### Finding the pressure that gives BiSbTe3 (P3m1) a set density

Find, with rev-vdW-DF2 in Quantum ESPRESSO 7.5, the pressure that gives BiSbTe3 (P3m1) a density of 7.147 g/cm³ within 0.020 g/cm³. Only the settings 0, 0.5, 1 and 2 GPa are available for runs.

First, at 0 GPa, the result is 7.045 g/cm³.

Because pressure raises the density, a value that is too low calls for 1 GPa. Result: 7.232 g/cm³.

A linear estimate puts the target at about 0.55 GPa, so 0.5 GPa is next and gives 7.147 g/cm³.

This is within the tolerance of the target, so the search ends.